## Locating a prescribed electron affinity within single layers

The aim is to find, among 12 single layers, one with an electron affinity of 3.925 eV, within 0.060 eV. Candidates are calculated one after the other with PW91 in GPAW 26.7.0. Before these calculations, all structures had been relaxed with PBE.

The table lists the band gap of every candidate, taken from earlier calculations.

\begin{tabular}{lr}
\hline
candidate & band gap (eV) \\
\hline
GaInTe2 & 1.274 \\
Ge4TeSe3 & 1.031 \\
InBiTe2Se & 0.433 \\
Sb2Te3 & 0.731 \\
BiSbTe2Se & 0.696 \\
Ga2BiSbTe6 & 0.627 \\
MgZnCl4 & 4.469 \\
CaMgCl4 & 5.489 \\
MgCdCl4 & 4.104 \\
GeTe & 0.944 \\
Ge2NCl & 0.675 \\
MgHgCl4 & 2.678 \\
\hline
\end{tabular}

Previous results on single layers indicate that the electron affinity is mostly smaller when the band gap is larger. This trend directs the search. First, MgHgCl4 is calculated. Result: 5.038 eV. This is too high, so the next candidate has a larger band gap: CaMgCl4, with 5.489 eV. It gives 2.766 eV. Fitting a straight line to the last two points places the target near a band gap of 4.055 eV. MgCdCl4, with 4.104 eV, is nearest among those left and yields 3.921 eV. This crystal is the one sought, and the search stops after three runs.